At which biaxial strain in the (0001) plane does the volume per atom of MgZnO2 (R-3m) reach 9.840 Å³, within 0.020 Å³? We answer this with PBEsol calculations in CP2K 2026.2. Keep in mind that runs can be done at -1.5, -0.75, 0, +0.75 and +1.5 % and nowhere in between.

We start at 0 % and get 9.741 Å³.

So far the result is too low. We know that stretching a crystal usually gives it more volume, so we move to +0.75 % and get 9.844 Å³.

The result is within the tolerance, so no more runs are needed. The search took two runs.